The search concerns which of 10 crystals of four elements has a longitudinal speed of sound of 4.653 km/s to within 0.100 km/s. Candidates are evaluated one by one using rev-vdW-DF2 in VASP 6.6.1. The following table gives the mean atomic mass of each candidate, which is known in advance.

```
candidate         mean atomic mass (u)
KNaAl2Te4 (I422)                  78.3
InBAsN (Amm2)                     53.6
AlGaSbP (Pmm2)                    62.4
AlGaSbAs (Pmm2)                   73.3
GeSnTeS (R3m)                     87.8
Mg2CdSnO4 (Pm)                    43.0
GaBAsN (Amm2)                     42.4
Ag2PbPI (P3m1)                   116.2
AlBAsN (Amm2)                     31.7
AlBAsN (R3m)                      31.7
```

The choice of candidates is guided by earlier results for crystals of four elements, in which those with a higher mean atomic mass mostly show a lower longitudinal speed of sound.

A value of 5.541 km/s is obtained for GaBAsN, the first candidate.

The value exceeds the target, so a candidate with a higher mean atomic mass is chosen. For AlGaSbP (62.4 u), 5.149 km/s is obtained.

A straight line through the last two results places the target at a mean atomic mass of about 87.7 u. Of the remaining candidates, GeSnTeS (87.8 u) lies closest and gives 3.579 km/s.

Linear estimation based on the last two results indicates a mean atomic mass of roughly 70.4 u. The candidate nearest to this, AlGaSbAs at 73.3 u, results in 4.660 km/s.

The target of 4.653 km/s is thus met by this crystal, and no further candidates were examined.